Goal: find which of 12 crystals of space group R3m has a band gap of 1.319 eV, within 0.100 eV. We calculate the band gap one candidate at a time with HSE06@PBE in GPAW. We take structures that were relaxed beforehand with r2SCAN, not with the method of these calculations.

For guidance we list the known mean atomic mass of each candidate:

<table>
<tr><th>candidate</th><th>mean atomic mass (u)</th></tr>
<tr><td>NaSeCN</td><td>31.99</td></tr>
<tr><td>AlInO3</td><td>37.96</td></tr>
<tr><td>AlInAs2</td><td>72.91</td></tr>
<tr><td>CsClO3</td><td>43.27</td></tr>
<tr><td>HfSiC2</td><td>57.65</td></tr>
<tr><td>KIO3</td><td>42.80</td></tr>
<tr><td>Cd5Te4Se</td><td>115.14</td></tr>
<tr><td>CsRb3Li2In2Cl12</td><td>52.91</td></tr>
<tr><td>Cs2SnI3Br3</td><td>111.66</td></tr>
<tr><td>InAlSb2</td><td>96.33</td></tr>
<tr><td>Rb2IBrO6</td><td>47.37</td></tr>
<tr><td>HfSiSn2O8</td><td>47.67</td></tr>
</table>

Within crystals of space group R3m, earlier results show that a higher mean atomic mass mostly means a smaller band gap. The search relies on this rule for these crystals only.

We start with InAlSb2 and get 0.967 eV. Too low. We pick AlInAs2 with a lower mean atomic mass of 72.91 u and obtain 1.213 eV. We fit a straight line to the last two results and find a mean atomic mass of about 62.82 u. Among the rest, HfSiC2 (57.65 u) is nearest. It gives 2.089 eV. The search ends with no match after three runs. Judging by the results and the guiding rule, the wanted mean atomic mass lies between 57.65 u and 72.91 u, but the untried candidates offer nothing there. The best result remains 1.213 eV for AlInAs2.